**Crystals with the zinc-blende structure with a chosen volume per atom**

Search among 8 crystals with the zinc-blende structure for a volume per atom of 26.56 Å³, within 0.90 Å³. Each volume per atom is calculated separately, with PBE+SOC in VASP 6.6.1. For each candidate the mean atomic mass is available in advance:

```
candidate  mean atomic mass (u)
BAs                          43
CdSe                         96
InSb                        118
GaGe                         71
GaN                          42
GaAs                         72
CuI                          95
HgTe                        164
```

In crystals with the zinc-blende structure, the volume per atom is mostly larger where the mean atomic mass is higher. Earlier results show this, and we use it to choose.

The first candidate is CdSe. Its volume per atom comes out at 29.87 Å³.

Since the result is too high, the next candidate has a lower mean atomic mass. This is GaAs, with 72 u. Its result: 23.77 Å³.

The value falls short. The choice moves to a higher mean atomic mass: CuI, at 95 u. It gives 28.07 Å³.

Summary of the search. Expected range of the mean atomic mass: 72 u to 95 u. Untried candidates in that range: none. Closest result: CuI, with 28.07 Å³. The search ends without finding the wanted crystal.